Target: a band gap of 1.09 eV for Cu3TeS3Cl (R3m), within 0.02 eV. Setting varied: share of Cu replaced by Ag. Method: PBE in VASP 6.6.1. Values are available at 0, 33.3, 66.7 and 100 %. Other settings have no entries.

Run 1 is at 66.7 %. The result is 1.01 eV. The result is below the target. A second run at 100 % shows the direction. It gives 1.10 eV. That is within the tolerance. In total the search took two runs. By interpolation between the runs, the value 1.09 eV lies at about 96.3 %.